We look for a crystal among 12 crystals of space group Imm2 with a minimum optical phonon frequency of 36 cm⁻¹, to within 4 cm⁻¹. Each candidate is calculated separately, using MACE-MPA-0 in MACE 0.3.16.

Earlier calculations give the bulk modulus of each candidate, listed in the table below.

| candidate | bulk modulus (GPa) |
|---|---|
| Ti3Al8Mo | 130.7 |
| Hf3MoN2 | 187.4 |
| Zn3SeO2 | 94.1 |
| AlCuAg | 98.5 |
| Ti3MoN2 | 177.6 |
| Hf2Ti2NbN5 | 262.3 |
| TiTaNbC3 | 322.3 |
| Ga5SbP4 | 72.4 |
| Nb2AsP | 196.9 |
| Zn2HgSe2S | 53.6 |
| TaSi4C5 | 183.6 |
| Zr2VCN2 | 224.0 |

Earlier results for crystals of space group Imm2 show that those with a higher bulk modulus mostly have a higher minimum optical phonon frequency. This guides which candidate to try next.

The search begins with Hf3MoN2, whose minimum optical phonon frequency is 88 cm⁻¹.

The target lies below this result, so the search continues with Ga5SbP4, which has a lower bulk modulus of 72.4 GPa. It yields 63 cm⁻¹.

The result is above the target. We move to a crystal with a lower bulk modulus, Zn2HgSe2S at 53.6 GPa, and obtain 31 cm⁻¹.

For a target of 36 cm⁻¹, the results so far and the search rule place the required bulk modulus between 53.6 GPa and 72.4 GPa. None of the candidates not yet tried has a bulk modulus in that window, so the search ends without a match after three runs. The best result was 31 cm⁻¹, found for Zn2HgSe2S.